**Locating the biaxial strain in the (0001) plane at which Cd4HgTe5 (R3m) reached the desired density**

The search concerned Cd4HgTe5 (R3m): at which biaxial strain in the (0001) plane would its density be 6.278 g/cm³, within 0.010 g/cm³? It was carried out with Stillinger-Weber in LAMMPS. Calculations could be performed at -1.6, -0.8, 0, +0.8 and +1.6 %, and at these settings alone.

At −0.8 %, the first calculation yielded 6.369 g/cm³. The current result was too high. As stretching a crystal usually lowers its density, the setting was moved to 0 %, where the value came out at 6.306 g/cm³. The change had been in the right direction but too small. A run further on, at +0.8 %, gave 6.244 g/cm³. The search ended without success. Between the neighbouring settings 0 % and +0.8 % the result crossed the target of 6.278 g/cm³, but both values lay outside the tolerance. The nearer of the two was 0 %, at 6.306 g/cm³, and a straight line between them gave about +0.36 % for the target.